Calculations with LDA, performed in CP2K 2026.2, are used to find the pressure at which ZrH2 (I4/mmm) has a mean nearest-neighbour distance of 2.011 Å, allowing a deviation of 0.003 Å. Calculations are available only at the settings 0, 5, 10 and 15 GPa.

Starting at 5 GPa, the calculation produces 2.028 Å. The value so far is too high. Since pressure usually brings the atoms closer together, the next run used 10 GPa, which gave 2.010 Å. Since this value is within the tolerance of the target value, no further runs are needed.